The search covers 10 crystals with the cubic perovskite structure that contain iodine for a formation energy of -0.679 eV/atom, within 0.040 eV/atom. Each candidate is run separately with PET-OMat-S in UPET.

The table lists the mean nearest-neighbour distance of each candidate, as known from earlier calculations.

```
candidate  mean nearest-neighbour distance (Å)
CsPbI3                                    3.46
CsSnI3                                    3.41
RbGeI3                                    3.24
CsBaI3                                    3.68
KCdI3                                     3.25
KGeI3                                     3.22
KSnI3                                     3.39
CsGeI3                                    3.26
CsSrI3                                    3.51
TlGeI3                                    3.21
```

The choice is guided by earlier results for crystals with the cubic perovskite structure that contain iodine: a larger mean nearest-neighbour distance has mostly come with a lower formation energy. The search starts with RbGeI3, which gives -0.893 eV/atom. The result is too low. Next comes TlGeI3, whose mean nearest-neighbour distance is smaller (3.21 Å). It gives -0.508 eV/atom. A straight line through the last two results puts the target at a mean nearest-neighbour distance of about 3.22 Å. Of those left, KGeI3 comes nearest (3.22 Å) and gives -0.852 eV/atom. Outcome: none. By the search rule and the results so far, the mean nearest-neighbour distance should lie between 3.21 Å and 3.22 Å. No remaining candidate has a mean nearest-neighbour distance in that interval. The nearest value came from TlGeI3 (-0.508 eV/atom).